Picking a crystal by its formation energy: a look at crystals that contain vanadium

We are looking for a crystal with a formation energy of −0.5702 eV/atom, within 0.0900 eV/atom, among 13 crystals that contain vanadium. The formation energy of each candidate is calculated with PBE in CP2K 2026.2, one by one.

The table below collects the mean nearest-neighbour distance of each candidate, taken from earlier calculations.

| candidate | structure | mean nearest-neighbour distance (Å) |
|---|---|---|
| LuVMo2 | P2/m | 2.65 |
| TiTa2VC4 | P2/m | 2.17 |
| Ca2VGeO6 | P4/mmm | 2.05 |
| ZrVSi2 | R-3m | 2.52 |
| Ba2VSnO6 | P4/mmm | 2.19 |
| VN | NiAs type | 2.07 |
| Nb3VO8 | C222 | 1.99 |
| Zr2NbV2Re | C2/m | 2.78 |
| Ti2VCN2 | P3m1 | 2.10 |
| TiTa2VB4 | P2/m | 2.22 |
| TiTaVMoSi8 | Pmm2 | 2.50 |
| VMoN2 | P4/mmm | 2.12 |
| TaV2C3 | P-6m2 | 2.04 |

For crystals that contain vanadium, earlier results show that mean nearest-neighbour distance and formation energy tend to rise together: a larger mean nearest-neighbour distance mostly means a higher formation energy. We use this to pick the next candidate.

1. We start with Zr2NbV2Re, which comes out at −0.1655 eV/atom.
2. That is too high, so the next pick has a smaller mean nearest-neighbour distance: ZrVSi2, at 2.52 Å. It gives −0.3646 eV/atom.
3. Drawing a straight line through the last two points suggests a mean nearest-neighbour distance of roughly 2.25 Å. The nearest remaining candidate is TiTa2VB4 (2.22 Å), which gives −0.5479 eV/atom.

That matches the target of −0.5702 eV/atom, so this crystal is the one the search was after.